Calculations with PBEsol, performed in VASP 6.6.1, are used to find the biaxial strain in the (0001) plane that brings the volume per atom of ZnCo (WC type) to 11.738 Å³ within 0.020 Å³. The set of settings for which runs are possible is limited to 0, +0.75, +1.5 and +2.25 %.

The initial run is performed at 0 % and gives 11.617 Å³. It is known that stretching a crystal usually gives it more volume. With the value so far too low, +0.75 % was therefore calculated next, giving 11.733 Å³. The result therefore agrees with the target of 11.738 Å³ within the tolerance, so no further runs were made. In total, two runs were required.